The target is a density of 8.62 g/cm³ ± 0.02 g/cm³ for MnFe2Ni3 (P2/m). The biaxial strain in the (001) plane is varied, and each setting is evaluated with SevenNet-l3i5 in SevenNet. The runs are restricted to the settings -2.25, -1.5, -0.75 and 0 %.

The search was started at 0 %, where a value of 8.41 g/cm³ was obtained. It is known that stretching a crystal usually lowers its density. Because the current value is too low, −1.5 % was chosen next, and it yielded 8.57 g/cm³.

A linear estimate from the last two results places the target near −1.97 %. The closest available setting is −2.25 %, which gave 8.65 g/cm³. It was found that 8.62 g/cm³ falls between the results for −2.25 % and −1.5 %, which are neighbouring settings, while neither result is within the tolerance. The search was therefore ended without a match. −2.25 % is the closest, at 8.65 g/cm³. A linear estimate places the target at about −1.97 %.